Calculations with PBEsol in VASP are used to find the share of Ta replaced by Mo at which TaB2 (P6/mmm) has a lattice parameter a of 3.018 Å, within 0.004 Å. Only the settings 0, 33.3, 66.7 and 100 % are supported for runs.

A first calculation at 33.3 % gives 3.064 Å. The value is above the target, and the direction is not yet known. A second run is made at 0 %, giving 3.087 Å. A straight line through the last two runs reaches the target at about 100 %. The nearest available setting is 100 %, which gives 3.017 Å. With this result inside the tolerance, the workflow finishes after three runs.